For Al2Ni2CuAg (Amm2), we search for the biaxial strain in the (001) plane that yields a mean nearest-neighbour distance of 2.452 Å, allowing a deviation of 0.003 Å. Each trial is a calculation with PBEsol in VASP. In answering it, we can draw only on calculations at 0, +1.2, +2.4 and +3.6 %, the settings at which runs are possible.

We begin at 0 %, where the calculation yields 2.416 Å.

The result up to this point is too low. It is known that stretching a crystal usually moves its atoms apart, so the setting has to be shifted accordingly, and with +1.2 % the calculation gives 2.433 Å.

Drawing a straight line through the two latest results, we expect the target near +2.5 %. We therefore run at +2.4 %, the closest setting available, and obtain 2.450 Å.

This lies within the tolerance of the target, so the search ends here.